The task is to find the share of Al replaced by Sc at which MgZnAl4O8 (F-43m) has a density of 3.995 g/cm³, to within 0.004 g/cm³. Calculations with PBEsol, run in VASP 6.6.1, are used for this. Calculations are available only at the following settings: 0, 25, 50, 75 and 100 %.

The first run, at 0 %, gives 4.067 g/cm³. An extreme setting was used first, and the value it produced is above the target. Because no setting lies further out, the search proceeds inward to 25 %, which gives 4.044 g/cm³. A linear estimate gives about 78 %. The next run uses the nearest available setting, 75 %, and yields 3.997 g/cm³. This is within the tolerance, so the search ends.

For reference, the runs described so far are listed below in chronological order.

| share replaced (%) | density (g/cm³) |
|---|---|
| 0 | 4.067 |
| 25 | 4.044 |
| 75 | 3.997 |